To find a crystal among 12 films that contain oxygen with an ionisation energy of 3.4 eV, within 0.1 eV, the candidates were calculated one by one with HSE06, using the unnamed code. These calculations were based on structures that had earlier been relaxed with PBEsol. The band gap of each candidate was already known from earlier calculations and is listed below.

```
candidate,crystal structure,film,band gap (eV)
LuGaO3(001),C2/m,17.9 Å,3.27
Sc2O3(11-20),P-3m1,10.1 Å,4.38
MoO2(111),–,"8 Å, O at the surface",2.40
Hf2SO3(110),–,"11 Å, S at the surface",0.55
Ca4As2O(100),I4/mmm,4.5 Å,1.46
BaSrCu2O3(100),–,"13 Å, Sr at the surface",3.17
HfVO4(001),P2_1,5.0 Å,2.05
Ba2CuP2O8(001),–,"13 Å, O at the surface",3.67
Li2VAlO4(100),Pmmn,10.1 Å,2.99
Zr2Ge4SO11(10-11),–,"12 Å, S at the surface",3.84
Ba2Cu2O3(100),–,"13 Å, Ba at the surface",3.27
Gd2O3(11-20),P-3m1,5.6 Å,3.01
```

In selecting candidates, I relied on the trend found earlier for films that contain oxygen: those with a larger band gap mostly showed a higher ionisation energy.

The first candidate was Li2VAlO4(100), whose ionisation energy came out as 4.4 eV. The value exceeded the target, and HfVO4(001), whose band gap of 2.05 eV was smaller, was calculated next. It gave 4.6 eV. The result for HfVO4(001) moved away from the target, against the rule of thumb, which showed that the band gap was not all that mattered. The search was continued. As the result lay above the target, Ca4As2O(100) was taken next for its smaller band gap of 1.46 eV, and it gave 3.4 eV. This crystal met the target within the tolerance, which concluded the search after three runs.